# Target minimum direct gap of InCuO2 (R-3m): determination of the thickness of a film with (11-20) faces

At which thickness of a film with (11-20) faces does the minimum direct gap of InCuO2 (R-3m) reach 0.384 eV, within 0.005 eV? Calculations with PBEsol in VASP answer this. Runs can be performed at 5, 6.6, 8.3 and 9.9 Å and at no other setting.

A first run at 9.9 Å yields 0.287 eV. With the first run at an extreme setting giving too low a value, the search can continue on one side only. It continues with 8.3 Å, which gives 0.288 eV. Moving further in the same direction, a run at 5 Å gives 0.387 eV. This meets the target within the tolerance, and no further runs are needed.